## Which of the crystals of space group P3m1 has the wanted mean nearest-neighbour distance

Which of 10 crystals of space group P3m1 has a mean nearest-neighbour distance of 2.06 Å, within 0.03 Å? We calculate the mean nearest-neighbour distance one candidate at a time with PBE in VASP 6.6.1. For all candidates, the mean atomic mass is known in advance:

| candidate | mean atomic mass (u) |
|---|---|
| CoNiCu | 60.4 |
| MgZnSe2 | 61.9 |
| Cd4Te2SeS | 102.0 |
| MnZn5O6 | 39.8 |
| Ta2GeSn | 138.3 |
| Pb4Te3Se | 161.3 |
| CsLiSO | 47.0 |
| Ti3Ta5C4 | 91.4 |
| Al8Sb3P2N3 | 42.8 |
| Co3Ni3WMo | 79.1 |

Among crystals of space group P3m1, mean atomic mass and mean nearest-neighbour distance mostly rise together: a higher mean atomic mass tends to mean a larger mean nearest-neighbour distance. This guides our choice.

We start with Co3Ni3WMo, which gives 2.51 Å. Since the result is too high, the next candidate has a lower mean atomic mass: MnZn5O6, at 39.8 u, giving 2.01 Å. Fitting a straight line to the last two results points to about 43.7 u in mean atomic mass. Among those left, Al8Sb3P2N3 is nearest with 42.8 u. Its result is 2.25 Å. No crystal was found. The wanted mean atomic mass should fall between 39.8 u and 42.8 u, going by the results and the rule behind the search. None of the remaining candidates falls there. MnZn5O6 came closest, with 2.01 Å. The target was 2.06 Å.